At which strain along [010] under uniaxial stress does the transverse strain of Mn2GaPt (Pmmm) reach -0.38 %, within 0.08 %? We answer this with MACE-MPA-0 calculations in MACE 0.3.16. Runs can be carried out only at -2, -1, +1 and +2 %, with no intermediate settings.

The search begins at +2 %, with a result of -0.77 %. -1 % is chosen next because the value is too low and a crystal that is stretched in one direction usually shrinks across it. This run gives 0.40 %.

Linear estimation from the two latest runs gives about +1.0 %. The nearest available setting is +1 %, which returns -0.40 %. The search is complete after three runs, since this value matches the target within the tolerance.